Which thickness of a film with (10-10) faces gives AlCuO2 (P6_3/mmc) the wanted surface energy

At which thickness of a film with (10-10) faces does the surface energy of AlCuO2 (P6_3/mmc) reach 1.418 J/m², within 0.002 J/m²? We answer this with r2SCAN+D3(BJ) calculations in the unnamed plane-wave code. The available runs cover 4.9, 7.4, 9.9 and 12.3 Å and no other settings.

A first run at 4.9 Å returns 1.326 J/m².

An extreme setting gives the first value, and that value is too low. The search therefore continues on the one remaining side with 9.9 Å, which returns 1.423 J/m².

Between 4.9 Å and 9.9 Å the result crosses the target, so we run at 7.4 Å and get 1.417 J/m².

The result matches the target of 1.418 J/m² within the tolerance, and the search stops after three runs.